# Density of GaAs (wurtzite) as a function of biaxial strain in the (0001) plane

The aim is to establish the biaxial strain in the (0001) plane for which the density of GaAs (wurtzite) lies within 0.020 g/cm³ of 5.102 g/cm³. To this end, runs at several settings were made with GFN1-xTB in tblite 0.8.0. The available settings are restricted to -3, -1.5, 0, +1.5 and +3 %, and no intermediate values can be computed.

Starting at -3 %, one obtains 5.229 g/cm³. The next run uses 0 % and gives 4.991 g/cm³. This setting was chosen because the value so far was too high, and stretching a crystal usually lowers its density. On a linear estimate from the preceding two runs, the target should be met near -1.4 %. The next run is at -1.5 %, the nearest setting available, and gives 5.109 g/cm³. The deviation from the target is within the tolerance, and the search ends here.